Here the task is to pick, out of 10 point defects in crystals that contain bismuth, one whose defect formation energy is 3.131 eV, within 0.400 eV. Each candidate is run separately with PBEsol in VASP. Earlier calculations give the outward shift of the neighbours of every candidate, listed below.

| candidate | crystal structure | defect | mean outward shift of neighbours (Å) |
|---|---|---|---|
| Bi2Sb2Te5Se | – | Te vacancy (next to 2 Bi and 1 Sb), sheet, cell of 19 atoms | -0.1 |
| TlBiS2 | R-3m | Tl vacancy, cell of 27 atoms | 0.0 |
| RuBiO3 | R3c | Ru-on-Bi antisite, cell of 30 atoms | -0.2 |
| K2Hg2BiSb | P-6m2 | Bi-on-Sb antisite, cell of 24 atoms | 0.1 |
| In3Bi2Sb | Pmm2 | In vacancy (site 3 of 4), cell of 23 atoms | -0.1 |
| BiSb3Te3Se3 | – | Se-on-Te antisite (site 3 of 3), sheet, cell of 20 atoms | 0.0 |
| Na3BiO4 | P2/c | Bi vacancy, cell of 31 atoms | 0.3 |
| LaSc2BiO6 | R3 | Sc vacancy (site 2 of 2), cell of 29 atoms | 0.3 |
| LaAl2BiO6 | I-42m | La-on-Bi antisite, cell of 40 atoms | 0.0 |
| La2BiO2 | I4/mmm | La vacancy, cell of 24 atoms | 0.2 |

The choice is guided by a trend seen in earlier results for point defects in crystals that contain bismuth: a larger outward shift of the neighbours mostly goes with a higher defect formation energy.

The first candidate is the La-on-Bi antisite in LaAl2BiO6, and its defect formation energy comes out as -6.297 eV.

The value falls short, so the choice falls on the Bi vacancy in Na3BiO4, which has a larger outward shift of the neighbours of 0.3 Å. It gives 10.443 eV.

Based on a straight line through the previous two results, an outward shift of the neighbours of about 0.2 Å should do it. That makes the La vacancy in La2BiO2 (0.2 Å) the best choice left, and it gives 7.124 eV.

A straight line through the last two results puts the target at an outward shift of the neighbours of about 0.1 Å. Of those left, the Bi-on-Sb antisite in K2Hg2BiSb comes nearest (0.1 Å), and it gives 0.200 eV.

After four runs, I have to report no hit. The guiding rule, together with what the runs gave, puts the outward shift of the neighbours of the wanted crystal between 0.1 Å and 0.2 Å, with 3.131 eV as the aim. No candidate left untried falls there. Nearest was the Bi-on-Sb antisite in K2Hg2BiSb, with 0.200 eV.